## Steering NiAs (NiAs type) towards a target mean nearest-neighbour distance through the thickness of a film with (10-10) faces

The aim here is to find the thickness of a film with (10-10) faces at which NiAs (NiAs type) has a mean nearest-neighbour distance of 2.380 Å, give or take 0.002 Å, using calculations with r2SCAN in VASP 6.6.1. The choice is limited, as the calculations can be carried out only at 6.2, 9.4, 12.5 and 15.6 Å.

Starting at 6.2 Å, we obtain 2.353 Å. The search began at an extreme setting, and the result came out too low. That leaves settings on one side only. Trying 9.4 Å next gives 2.367 Å. The change was in the right direction, though too small. Pushing on to 12.5 Å gives 2.381 Å. This falls within the tolerance of the target, and the search ends after three runs.